Which biaxial strain in the (001) plane brings the minimum direct gap of MgMn2O4 (Fddd) to 0.64 eV, give or take 0.03 eV? The calculations below, done with PBEsol in Quantum ESPRESSO, settle it. As for the grid, it covers 0, +1.5, +3 and +4.5 % and nothing in between, since no other settings could be run.

First try: +4.5 %, which gives 0.44 eV. With the first run at the end of the range already too low, the search could only move one way. Running +1.5 % gave 0.83 eV.

The last two results, joined by a straight line, hit the target at roughly +3.0 %. So next is +3 %, giving 0.65 eV. That matches 0.64 eV within tolerance, so the search is done.

Here are all the runs described above, in the order I made them:

| strain (%) | minimum direct gap (eV) |
|---|---|
| 4.5 | 0.44 |
| 1.5 | 0.83 |
| 3 | 0.65 |